The target is a mean nearest-neighbour distance of 3.118 Å, within 0.030 Å. There are 11 crystals of four elements to choose from. Candidates are calculated one by one, using r2SCAN in VASP.

The table below shows the known mean atomic mass of each candidate.

```
candidate              mean atomic mass (u)
Ba6Na2PN (P-3m1)                      91.49
MgSiSbAs (I2_12_12_1)                 62.27
AlIn2Sb2N (I-4m2)                     85.69
Al2GaIn3N6 (P3m1)                     46.02
Y2MgP2Br2 (R3m)                       60.55
YSc3Al2N6 (P-3m1)                     30.15
CaZrPI (R3m)                          72.29
Cs2ScCoBr6 (P-3m1)                    84.91
HfSn2Pb3O9 (Cmmm)                     78.77
ZrTiV4Si12 (P2)                       37.77
Al3InAsP3 (Pmm2)                      45.45
```

For crystals of four elements, earlier results link two properties. When the mean atomic mass is higher, the mean nearest-neighbour distance is mostly larger. The search follows this trend.

Start with Al2GaIn3N6. The calculation gives 1.989 Å.

Too low. The next candidate needs a higher mean atomic mass. That is Ba6Na2PN, at 91.49 u. Its result is 3.122 Å.

The search ends here. This crystal is the one sought.